The task is to set the pressure so that the minimum direct gap of Zn4SeS3 (P3m1) is 2.994 eV, give or take 0.010 eV. We use GLLB-SC calculations in GPAW 26.7.0. Before these calculations, the structures had been relaxed with a different method, PBEsol. The runs are limited to 0, 1.5, 3 and 4.5 GPa.

The first run is at 0 GPa. It gives 2.899 eV. The search started at one end of the range, and the result was too low. That leaves only the settings on one side. I chose 1.5 GPa for the next run. The result was 2.997 eV.

This is within the tolerance, and the search is finished. If we interpolate between the runs, the value would be exactly 2.994 eV at about 1.45 GPa.